Using UPET 0.3.1 with PET-MAD-S 1.6, the workflow calculates the density of 12 crystals that contain aluminium one by one until it finds a value of 6.67 g/cm³, within 0.30 g/cm³. The mean atomic mass of every candidate is already known and is listed in the table below.

| candidate | structure | mean atomic mass (u) |
|---|---|---|
| AlAg | Pbcm | 67 |
| AlAg | C2/m | 67 |
| AlInB2As4 | R3m | 58 |
| AlPt2Ir2As | P4mm | 146 |
| Ta4Al3 | P6/mmm | 115 |
| Al2SbP3 | P3m1 | 45 |
| Al2Cu3Rh3 | R-3m | 69 |
| GaAl3As4 | Amm2 | 56 |
| Al5Ga3As4P4 | Cm | 48 |
| AlGaIn2S4 | I-42m | 57 |
| Al2In3P5 | Imm2 | 55 |
| Al5InN6 | P2/m | 28 |

Among crystals that contain aluminium, earlier results show that those with a higher mean atomic mass mostly have a higher density. This guides the choice of the next candidate. The first candidate is Ta4Al3, whose density comes out as 11.60 g/cm³. Since the result lies above the target, a crystal with a lower mean atomic mass is taken next: Al2Cu3Rh3, at 69 u, which gives 8.71 g/cm³. Drawing a straight line through the two most recent results places the target near a mean atomic mass of 37 u. The nearest remaining crystal is Al2SbP3, at 45 u, which yields 3.14 g/cm³. A straight line through the last two results puts the target at a mean atomic mass of about 60 u. Of the remaining candidates, AlInB2As4 comes closest with 58 u, and it gives 4.98 g/cm³. With the last result too low, AlAg (Pbcm) is chosen next for its higher mean atomic mass of 67 u. Its calculation gives 6.83 g/cm³. The result matches the target of 6.67 g/cm³ within the tolerance, so the search stops with this crystal.